Among 8 crystals that contain lutetium, the aim is to find one whose elastic constant C44 is 85.7 GPa, within 2.0 GPa. Each candidate is calculated in turn with rev-vdW-DF2 using CP2K 2026.2.

The following values of volume per atom come from earlier calculations on the candidates.

| candidate | volume per atom (Å³) |
|---|---|
| LuGa3 (Cu3Au type) | 18.339 |
| LuH2 (fluorite) | 10.261 |
| LuAl3 (Cu3Au type) | 18.158 |
| LuMg3 (Cu3Au type) | 24.353 |
| LuPd3 (Cu3Au type) | 16.655 |
| LuAl2 (cubic Laves) | 19.027 |
| LuIn3 (Cu3Au type) | 24.011 |
| LuZn (CsCl type) | 20.754 |

Among crystals that contain lutetium, a larger volume per atom has mostly gone with a lower elastic constant C44 in earlier results, and the search uses this as a guide.

The search starts with LuMg3, whose elastic constant C44 comes out as 39.0 GPa.

Since the value is too low, the search turns to a smaller volume per atom, choosing LuPd3 (16.655 Å³). It gives 84.8 GPa.

That matches the target of 85.7 GPa, and the search stops with this crystal.